The task is to find, among 9 films with (100) faces that contain fluorine, one with an ionisation energy of 3.89 eV, to within 0.20 eV. Each candidate needs its own r2SCAN calculation in VASP 6.6.1. The crystal structures were relaxed with PBEsol before these calculations. Earlier calculations give the band gap for every candidate. We collect these values in the following table.

| candidate | crystal structure | film | band gap (eV) |
|---|---|---|---|
| SrZnAsF(100) | – | 8 Å, As at the surface | 1.469 |
| SrZnNF(100) | P4/nmm | 5.5 Å | 0.991 |
| Sr2Zn2BiAsF2(100) | – | 8 Å, Bi at the surface | 0.327 |
| BaCdAsF(100) | P4/nmm | 13.1 Å | 1.286 |
| CsHF2(100) | I4/mcm | 6.1 Å | 7.321 |
| Sr2Zn2AsPF2(100) | – | 8 Å, P at the surface | 1.551 |
| BaIF(100) | P4/nmm | 9.2 Å | 4.456 |
| NaMgF3(100) | Pnma | 5.5 Å | 6.721 |
| Sr2Zn2SbAsF2(100) | – | 8 Å, Sb at the surface | 0.737 |

The choice follows a trend from earlier results for films with (100) faces that contain fluorine. Where the band gap is larger, the ionisation energy is mostly higher as well. You start with NaMgF3(100), which gives 8.22 eV. Since the value exceeds the target, SrZnNF(100) comes next, with a smaller band gap of 0.991 eV. It gives 3.50 eV. Joining the last two results by a straight line, you expect the target at a band gap of about 1.464 eV. You pick SrZnAsF(100), at 1.469 eV, and get 3.77 eV. That matches the target of 3.89 eV, and the search ends after three runs.